Search over thickness of a film with (11-20) faces for a target mean nearest-neighbour distance of GaInF6 (R-3)

The target was a mean nearest-neighbour distance of 1.857 Å, within 0.002 Å, for GaInF6 (R-3), to be reached by choosing the thickness of a film with (11-20) faces. The calculations were done with r2SCAN in the unnamed plane-wave code. No runs were possible at settings other than 5.2, 7.8, 10.3 and 12.9 Å.

The search began at 10.3 Å, which gave 1.883 Å. The value exceeded the target, and one run alone gave no direction. A run at 5.2 Å followed and gave 1.857 Å. This met the target within the tolerance. In all, two runs were made.